Sought among 10 crystals of four elements: a mean nearest-neighbour distance of 2.448 Å, within 0.020 Å. Candidates are calculated one at a time with PET-OMAD-S in UPET 0.3.1.

Each candidate with its mean atomic mass, known beforehand:

| candidate | mean atomic mass (u) |
|---|---|
| Cd4TeSe2S (P-42m) | 95.91 |
| Mg2Cd6Se5S3 (R3m) | 75.88 |
| In8SbAs6P (Pmm2) | 95.05 |
| CdSiAsP (I2_12_12_1) | 61.60 |
| Li2TiWO6 (R3) | 34.16 |
| Al3Ga5Sb3As5 (P3m1) | 73.09 |
| YSc2Ga2N5 (R3m) | 38.83 |
| YBiSeO2 (Cmcm) | 81.77 |
| Al2InAuP4 (Pmm2) | 61.21 |
| ZnGa4As4S (R3m) | 67.60 |

Previous results for crystals of four elements mostly pair a higher mean atomic mass with a larger mean nearest-neighbour distance, and candidates are chosen accordingly. Starting with Al2InAuP4: mean nearest-neighbour distance 2.384 Å. Since the target is undershot, the next candidate is ZnGa4As4S, whose mean atomic mass is higher at 67.60 u, and it returns 2.405 Å. By a straight line through the last two results, the target lies near a mean atomic mass of 80.68 u. YBiSeO2, at 81.77 u, comes nearest and gives 2.440 Å. Close enough to 2.448 Å, so this is the crystal sought.